**A wanted density of states near the Fermi level among films with (10-10) faces**

Goal: a density of states near the Fermi level of 0.50 states/eV per atom, with a tolerance of 0.02 states/eV per atom. Candidates: 9 films with (10-10) faces. Method: PBEsol in VASP, one crystal per run. For each candidate, earlier calculations have already given the mean nearest-neighbour distance:

```
candidate       crystal structure                     film  mean nearest-neighbour distance (Å)
NiTe(10-10)                     –  10 Å, Te at the surface                               2.5650
Cu5W(10-10)                P6_322                    7.7 Å                               2.4554
Ni2P(10-10)                 P-62m                   10.1 Å                               2.2019
MnCrTe2(10-10)              P-3m1                   10.6 Å                               2.7468
LiC6(10-10)                P6/mmm                   11.2 Å                               1.5109
NiPdSi(10-10)               P-62m                   15.8 Å                               2.3366
RhPb(10-10)                P6/mmm                    6.5 Å                               2.7181
NbN(10-10)              NiAs type                    7.5 Å                               2.1510
Al2CuIr(10-10)             P6_3mc                    7.2 Å                               2.4672
```

Earlier results for films with (10-10) faces show that a larger mean nearest-neighbour distance mostly goes with a higher density of states near the Fermi level. This guides the choice. First up: NiPdSi(10-10). Result: 0.30 states/eV per atom. To bring the value up, the next candidate has a larger mean nearest-neighbour distance: RhPb(10-10) (2.7181 Å). It returns 0.81 states/eV per atom. The last two points suggest, on a straight line, a mean nearest-neighbour distance of about 2.4862 Å. With 2.4672 Å, Al2CuIr(10-10) is the closest remaining choice, giving 0.50 states/eV per atom. Done in three runs: this crystal is the one that was looked for.